### Screening crystals that contain titanium by their effective hole mass

The task is to find, among 9 crystals that contain titanium, a crystal with an effective hole mass of 1.8 mₑ, give or take 0.1 mₑ. Calculations with PBEsol+U, carried out in Quantum ESPRESSO, are made for one candidate after another. Before these calculations, the crystal structures had been relaxed with a different method, namely PBE. The minimum direct gap of every candidate is already known from earlier calculations, as the following table shows.

```
candidate   structure  minimum direct gap (eV)
ZrTiPb2O6        P4mm                    2.797
TiSiO4           Cmmm                    1.354
HfTiPb2O6        Imm2                    2.849
TiSiO4         I4_1md                    1.977
TiGeO3           Amm2                    2.599
TiSnPb2O6        Imm2                    2.431
ZrTiPb2O6        Imm2                    2.857
Ba2SrTi3O9       P4mm                    2.631
HfTiPb2O6        P4mm                    2.753
```

Since earlier results for crystals that contain titanium show that a larger minimum direct gap mostly goes with a smaller effective hole mass, the minimum direct gap of each candidate serves as a guide in choosing which one to try.

The search begins with Ba2SrTi3O9, which yields 1.2 mₑ.

Since the value lies below the target, we turn to a crystal with a smaller minimum direct gap, namely TiSiO4 (I4_1md) with 1.977 eV, and obtain 1.6 mₑ.

Because the last value is too low, the next candidate should have a smaller minimum direct gap. TiSiO4 (Cmmm), at 1.354 eV, is chosen and yields 1.8 mₑ.

Because this result meets the target of 1.8 mₑ within the tolerance, this crystal is the one the search was after.